**A target band gap among crystals that contain arsenic**

Which of 10 crystals that contain arsenic has a band gap of 1.38 eV, within 0.05 eV? To find out, we calculate the band gap with LDA in Elk 10.4.9 for one candidate after another. All crystal structures were first relaxed with r2SCAN, and the calculations were then done on those structures. Before the search, we already know the mean atomic mass of each candidate, as listed below.

```
candidate  structure  mean atomic mass (u)
Al3AsP2         Imm2                  36.3
Tl3AsSe3         R3m                 132.1
WAs           I4_1md                 129.4
Cu3AsSe4       P-43m                  72.7
Nb4AsP3           C2                  67.4
AlGa2As2P       P3m1                  57.9
Al2AsP         P-4m2                  40.0
Li5HfAs2N     P4/mmm                  41.9
Al2InAs3       I-4m2                  65.6
CsCd4AsN2     P4/mmm                  85.7
```

For crystals that contain arsenic, earlier results suggest that a higher mean atomic mass usually comes with a smaller band gap, and the search follows this.

Starting with Cu3AsSe4, we obtain 0.00 eV. The value lies below the target. The next candidate, Al3AsP2, has a lower mean atomic mass of 36.3 u and yields 1.36 eV. This is the crystal we were looking for, and the search ends here.